Screening crystals of three elements by minimum direct gap

Using HSE06@PBE in GPAW 26.7.0, we calculate the minimum direct gap of 14 crystals of three elements one after another until one reaches 7.8 eV within 0.2 eV. A relaxation with r2SCAN provides the crystal structures used here. The table collects the mean atomic mass of the candidates, which we know before starting.

```
candidate,structure,mean atomic mass (u)
CsSbF6,R-3,46.1
CaZnF4,I4_1/a,30.2
MgBe2P2,P-3m1,20.9
BiOF,Fddd,81.3
K2SnBr6,P2_1/c,75.1
BeSiN2,P3m1,16.3
HfSnO4,Cmmm,60.2
HfSiO4,P-6m2,45.1
Si2GeO6,C222,25.0
Ga2InN3,R3,49.4
Zn4TeS3,Cm,60.7
Sr2PbO4,Pbam,63.8
Al5AsP4,Cm,33.4
Ta2Nb4Se15,Cm,91.3
```

The choice follows a trend from earlier results for crystals of three elements: those with a higher mean atomic mass mostly show a smaller minimum direct gap.

We start with HfSiO4, whose minimum direct gap comes out at 6.4 eV.

Being below the target, this points to a crystal with a lower mean atomic mass, and CaZnF4, at 30.2 u, yields 7.7 eV.

This crystal meets the requirement, and no further candidates need checking.